## Tuning the volume per atom of GdN (rock salt) by biaxial strain in the (001) plane

The question is at what biaxial strain in the (001) plane the volume per atom of GdN (rock salt) reaches 15.2 Å³, to within 0.1 Å³. It is answered by calculations with PET-OMat-S in UPET. Runs can only be done at -4.5, -3, -1.5 and 0 %. Nothing in between is available.

We begin at 0 %, which gives 15.5 Å³.

Current result too high. Physically, stretching a crystal usually gives it more volume. That points towards -3 %, which returns 14.9 Å³.

A straight line through the last two runs reaches the target at about -1.5 %. The nearest setting available is -1.5 %, which gives 15.2 Å³.

Inside the tolerance, so no further runs are needed. Three runs in all.

For the record, every run described above, oldest first:

```
strain (%),volume per atom (Å³)
0,15.5
-3,14.9
-1.5,15.2
```